For NaNiO2 (C2/m), we search for the biaxial strain in the (001) plane that gives a mean nearest-neighbour distance of 2.0019 Å, within 0.0010 Å, using SevenNet-l3i5 as implemented in SevenNet. We compute this quantity only at -3.6, -2.4, -1.2 and 0 %.

Starting at 0 %, we obtain a value of 2.0311 Å. Because stretching a crystal usually moves its atoms apart and the present value is too high, we choose −1.2 % as the next setting. It gives 2.0211 Å.

The straight line through the two most recent points crosses the target at roughly −3.5 %. Running at −3.6 %, as close as the settings allow, gives 2.0018 Å. The result meets the tolerance, and no further runs are needed.